## Which of the crystals that contain aluminium reaches a target effective electron mass

The question is which of 12 crystals that contain aluminium has an effective electron mass of 0.26 mₑ, within 0.02 mₑ. To answer it, the effective electron mass is calculated with r2SCAN in VASP, one candidate after the other. The table lists the band gap of each candidate, taken from earlier calculations.

| candidate | structure | band gap (eV) |
|---|---|---|
| Al2Ga3InAs6 | Pm | 1.03 |
| AlFe2BiO6 | R3 | 1.30 |
| Al2SiO5 | P-1 | 6.64 |
| MgHfAl2O6 | R32 | 4.51 |
| YAl2Ga3N6 | P-4m2 | 2.07 |
| Al5InAs5P | Pm | 1.51 |
| LiAlO2 | R-3m | 7.50 |
| Al6Sb4AsP | Pm | 0.91 |
| Al2InBN4 | Cm | 2.54 |
| AlGa4P4N | R3m | 0.61 |
| Al8AsP7 | Cm | 1.81 |
| AlGaIn6Te8 | Amm2 | 0.42 |

For crystals that contain aluminium, earlier results suggest that the band gap and the effective electron mass tend to rise together. Candidates with a larger band gap are therefore expected to have a larger effective electron mass.

For YAl2Ga3N6, the first candidate, the calculated effective electron mass is 0.29 mₑ. Too high. A smaller band gap should help, so Al8AsP7 (1.81 eV) comes next and yields 0.32 mₑ. Contrary to the rule of thumb, Al8AsP7 took the value further from the target. The band gap is clearly not all that counts, and the search continues. To bring the value down, the search moves to a smaller band gap. With 1.51 eV, Al5InAs5P is chosen, and it gives 0.32 mₑ. Since the value is too high, we turn to AlFe2BiO6, with a smaller band gap of 1.30 eV. The result is 1.85 mₑ. The rule of thumb did not hold for AlFe2BiO6, whose result lies further from the target. The band gap alone does not decide the outcome, and the search continues. To bring the value down, the search moves to a smaller band gap. With 0.42 eV, AlGaIn6Te8 is chosen, and it gives 0.25 mₑ. This crystal meets the target within the tolerance, which ends the search after five runs.